## Searching crystals that contain magnesium for a crystal with a wanted band gap

We search 10 crystals that contain magnesium for one with a band gap of 1.4 eV (to within 0.1 eV), calculating candidates one by one with LDA in Quantum ESPRESSO 7.5. The crystal structures were relaxed beforehand with PBEsol.

The table below gives the known mean atomic mass of every candidate.

```
candidate   structure  mean atomic mass (u)
MgBe2N2         P-3m1                  14.1
Mg3HgSeS3        P3m1                  56.1
MgZnO2          I-42d                  30.4
MgGeO3           Pnma                  29.0
Ca2MgZnPd        Imm2                  55.3
MgZn3SeS3         R3m                  49.4
MgNi2Sn       Heusler                  65.1
Mg2Zn2SeS3       P3m1                  44.3
MgZnSe2          P3m1                  61.9
MgCd2O3          P3m1                  49.5
```

We are guided by a trend from earlier results for crystals that contain magnesium: a higher mean atomic mass mostly comes with a smaller band gap.

MgCd2O3 comes first, and its band gap is 0.0 eV. The value is too low, and MgGeO3, having a lower mean atomic mass of 29.0 u, is therefore examined. It gives 3.1 eV. A straight line through the last two results puts the target at a mean atomic mass of about 40.2 u. The closest remaining candidate is Mg2Zn2SeS3 (44.3 u), which gives 1.8 eV. A linear estimate from the last two points suggests a mean atomic mass near 49.0 u. Of those left, MgZn3SeS3, at 49.4 u, comes closest and yields 1.5 eV. With this result the crystal meets the target of 1.4 eV, and we stop after four runs.